This search goes through 10 crystals that contain aluminium one at a time, calculating the bulk modulus with MACE-MPA-0 in MACE, until one reaches 69.3 GPa within 4.0 GPa.

Previous calculations provide the formation energy for every candidate, listed below.

```json
[
  {"candidate": "TaAlN2 (P3m1)", "formation energy (eV/atom)": -0.9758},
  {"candidate": "AlPd3 (Cu3Au type)", "formation energy (eV/atom)": -0.6085},
  {"candidate": "Al4PN3 (Cm)", "formation energy (eV/atom)": -1.0321},
  {"candidate": "Sc2AlGaN4 (I-4)", "formation energy (eV/atom)": -1.2406},
  {"candidate": "AlGaBi2 (Pmc2_1)", "formation energy (eV/atom)": 0.0382},
  {"candidate": "Al4In2Sb3As3 (Cm)", "formation energy (eV/atom)": -0.2421},
  {"candidate": "Al2PN (Ima2)", "formation energy (eV/atom)": -0.8065},
  {"candidate": "Al5Sb4As (I-4)", "formation energy (eV/atom)": -0.2141},
  {"candidate": "Al2Ga4P3N3 (Cm)", "formation energy (eV/atom)": -0.4659},
  {"candidate": "AlIn2As2P (Imm2)", "formation energy (eV/atom)": -0.3335}
]
```

Among earlier results for crystals that contain aluminium, those with a higher formation energy mostly have a lower bulk modulus, which guides the choice here.

We began with Al4In2Sb3As3, which gives 54.0 GPa. Too low. A lower formation energy should help, so AlIn2As2P (-0.3335 eV/atom) comes next, giving 67.0 GPa. So this is the one, and the search is complete after two runs.